Finding the shear strain between [11-20] and [1-100] that gives WS2 (P6_3/mmc) a chosen mean nearest-neighbour distance

The target is a mean nearest-neighbour distance of 2.389 Å for WS2 (P6_3/mmc), with a tolerance of 0.001 Å. Runs with r2SCAN+D3(BJ) in the unnamed plane-wave code are made at different values of the shear strain between [11-20] and [1-100] until it is met. Runs can be carried out at 0, +1.2, +2.4 and +3.6 %, and at no other setting.

At 0 %, the first calculation gives 2.404 Å.

The opening run, at an outermost setting, returned a value above the target. All remaining candidates lie on one side of it. The search continues with +1.2 %, which gives 2.399 Å.

A linear estimate from the last two results points to about +3.6 %. The closest setting that can be used is +3.6 %. It yields 2.390 Å.

This lies within the tolerance of the target, and the search ends.